The mean nearest-neighbour distance of BaSrZr2O6 (Pmm2) was to be brought to 2.210 Å, within 0.002 Å, by choosing the strain along [100] under uniaxial stress. Each run used PBEsol in SIESTA. Runs were possible only at -3, -2, -1 and 0 %.

A first calculation at -3 % returned 2.186 Å.
The last value came out too low. As stretching a crystal usually moves its atoms apart, the appropriate side was clear, and -2 % produced 2.198 Å.
From a straight line through the last two points, the target lay at about -1.0 %. A run at the nearest available setting, -1 %, returned 2.211 Å.
The tolerance was met at this point, and the search for 2.210 Å was complete.